### Finding a crystal with a chosen electron affinity among sheets that contain sulfur

The question is which of 15 sheets that contain sulfur has an electron affinity of 5.72 eV, within 0.07 eV. The electron affinity is calculated with rev-vdW-DF2 in CP2K 2026.2, one candidate at a time. Before these calculations, the structures had been relaxed with a different method, PBE+D3(BJ).

For each candidate, the band gap is known from earlier work. The table lists them.

| candidate | form | band gap (eV) |
|---|---|---|
| ReSeS | single layer | 1.35 |
| ZrHfS4 | 2 layers | 1.06 |
| Hf3Se2S4 | single layer | 0.87 |
| W2MoS6 | single layer | 1.86 |
| Zr2HfS6 | 2 layers | 1.03 |
| W2Se3S | 2 layers | 1.31 |
| In3Se2S | single layer | 1.61 |
| Hf3TiS8 | single layer | 0.64 |
| WS2 | 3 layers | 1.11 |
| HfPtS4 | 2 layers | 0.99 |
| ZrSnS4 | single layer | 0.20 |
| NbReMo2S8 | single layer | 1.12 |
| ZrHf2Se2S4 | 2 layers | 0.75 |
| ZrHf3S8 | single layer | 1.19 |
| Pt3SnSe6S2 | 2 layers | 0.64 |

Looking at earlier results for sheets that contain sulfur, the ones with a larger band gap mostly show a smaller electron affinity, so the band gap serves as a guide in the choice.

For NbReMo2S8, the first one tried, the electron affinity is 4.49 eV. To bring the value up, the next candidate needs a smaller band gap. That is Hf3TiS8, with 0.64 eV, which gives 5.77 eV. So this crystal is the one, found after two runs.